The task is to find, among 10 crystals that contain sodium, one with a band gap of 3.46 eV ± 0.20 eV. The candidates are calculated one after another with PBEsol in the unnamed code.

Values of mean nearest-neighbour distance, known from earlier calculations, are as follows for each candidate.

| candidate | mean nearest-neighbour distance (Å) |
|---|---|
| NaLiLa2Ti4O12 (I4/mmm) | 2.072 |
| Na2Au2TeSe (P4mm) | 2.897 |
| Na3PO4 (Pnma) | 1.809 |
| NaHg2 (P6/mmm) | 2.994 |
| NaMgP (P4/nmm) | 2.691 |
| NaSb (P2_1/c) | 3.034 |
| NaCrSe2 (R-3m) | 2.635 |
| Ba2Na3SrP3 (Amm2) | 3.038 |
| Na2ClF (R-3m) | 2.508 |
| KNaSe (half-Heusler) | 3.136 |

For crystals that contain sodium, earlier results suggest that a larger mean nearest-neighbour distance usually comes with a smaller band gap, so the choice follows that trend.

First, NaHg2 is calculated, with a band gap of 0.00 eV.

The result is below the target. The next candidate should have a smaller mean nearest-neighbour distance, and NaLiLa2Ti4O12 (mean nearest-neighbour distance 2.072 Å) gives 1.99 eV.

The value is too low. Moving to a smaller mean nearest-neighbour distance, we calculate Na3PO4, whose mean nearest-neighbour distance is 1.809 Å, and obtain 3.87 eV.

In all, three runs were made, with 3.46 eV as the aim. The results and the guiding rule narrow the mean nearest-neighbour distance of the wanted crystal to the range from 1.809 Å to 2.072 Å. No candidate still untried lies in this range, so the search closes without a match. The best result was Na3PO4's, at 3.87 eV.